The share of Ir replaced by Co giving a net spin moment per atom of 1.79 μB ± 0.01 μB for InFe3Ir4 (Pmmm) is sought. Runs are made with PBEsol in the unnamed plane-wave code. The available settings are limited to 0, 25, 50, 75 and 100 %.

At 0 %, 1.53 μB is obtained.

With the first value too low and the first setting already at the edge of the range, all remaining candidates lie on one side. The run at 25 % followed, giving 1.56 μB.

Right direction, too short a step. A run further on, at 50 %, gives 1.62 μB.

The value moved toward the target without reaching it. At 75 %, further along, 1.72 μB is obtained.

A straight line through the last two runs reaches the target at about 93 %. The nearest available setting, 100 %, gives 1.79 μB.

The value is within the tolerance, and the search was stopped here, after five runs.